ZrHf3O8 (Amm2): strain along [010] under uniaxial stress required for a target mean nearest-neighbour distance

We seek the strain along [010] under uniaxial stress at which the mean nearest-neighbour distance of ZrHf3O8 (Amm2) reaches 2.054 Å within 0.001 Å, using calculations with PBEsol in VASP. The accessible settings are limited to -2.4, -1.6, -0.8 and 0 %.

A first run at 0 % gives 2.061 Å. -1.6 % is chosen next because the value is too high and stretching a crystal usually moves its atoms apart. It gives 2.054 Å. This lies within tolerance, so the search stops after two runs.